Which of 15 crystals of space group Pm that contain nitrogen has a band gap of 3.348 eV, within 0.080 eV? Runs with LDA in Quantum ESPRESSO 7.5 test one candidate at a time. These calculations start from structures relaxed with another method, PBE.

Known mean atomic mass of the candidates:

| candidate | mean atomic mass (u) |
|---|---|
| AlGa3In4N8 | 50.5 |
| Sc4Ga3PN8 | 33.3 |
| Nb3Al3N8 | 33.7 |
| Al3GaP2N2 | 30.1 |
| ZrSi2GeSn2N8 | 40.7 |
| Nb3AlGa2N8 | 39.8 |
| HfTiCN | 63.1 |
| GaAl3N4 | 25.8 |
| Si2GeSn3N8 | 42.6 |
| Zr3Si2GeN8 | 36.8 |
| V3In3N8 | 43.5 |
| ZrSi2N4 | 29.1 |
| AlGaIn6N8 | 56.1 |
| Al3InP2N2 | 35.7 |
| Nb3Al2GaN8 | 36.7 |

Earlier results for crystals of space group Pm that contain nitrogen show a trend. Those with a higher mean atomic mass mostly have a smaller band gap. This guides the choice of candidates.

The first candidate, Sc4Ga3PN8, gives 0.000 eV. Below the target. Next candidate: GaAl3N4, with a lower mean atomic mass of 25.8 u. Result: 3.380 eV. The result is within the tolerance. This crystal is the answer. The search took two runs.